Screening crystals of space group Pmn2_1 for a wanted Debye temperature

For a set of 9 crystals of space group Pmn2_1, the task is to find one with a Debye temperature of 473.16 K, within 20.00 K. Candidates are calculated one by one with PBEsol in VASP.

Values of mean nearest-neighbour distance from earlier calculations are collected for all candidates in the following table.

| candidate | mean nearest-neighbour distance (Å) |
|---|---|
| FePI | 2.342 |
| FeTeS | 2.329 |
| FeNiSi2 | 2.263 |
| GaInTeS | 2.590 |
| Ag3PSe4 | 2.369 |
| InHO2 | 1.433 |
| SiCN2 | 1.533 |
| Ga2SbAs | 2.496 |
| Al2SbAs | 2.510 |

The choice was guided by earlier results for crystals of space group Pmn2_1, among which those with a larger mean nearest-neighbour distance mostly have a lower Debye temperature. Ga2SbAs is calculated first, with a result of 284.68 K. This is too low, so a crystal with a smaller mean nearest-neighbour distance is next: FeNiSi2, whose mean nearest-neighbour distance is 2.263 Å. It gives 651.69 K. From a straight line through the last two results, the target should lie at a mean nearest-neighbour distance of about 2.376 Å. Ag3PSe4, at 2.369 Å, is the nearest of those left and gives 168.19 K. A linear estimate from the last two results points to a mean nearest-neighbour distance of about 2.302 Å. The closest remaining candidate is FeTeS, with 2.329 Å, which gives 471.09 K. This crystal meets the target within the tolerance, which ended the search after four runs.